For HfSiO4 (Cmmm), I need the pressure that brings the lattice parameter a to 6.324 Å, within 0.002 Å. The runs use MACE-MPA-0 in MACE. I can only run the calculation at 0, 1.5, 3 and 4.5 GPa.

I begin with 0 GPa and get 6.336 Å. So far the result is too high. I know that pressure usually shortens the lattice parameters. That points to 3 GPa, and there I got 6.310 Å. The last two points, joined by a straight line, put the target near 1.4 GPa. Closest available: 1.5 GPa. It gives 6.323 Å. This result is within the tolerance, so no further runs are needed.

Below are all runs, in the order in which I ran them.

| pressure (GPa) | a (Å) |
|---|---|
| 0 | 6.336 |
| 3 | 6.310 |
| 1.5 | 6.323 |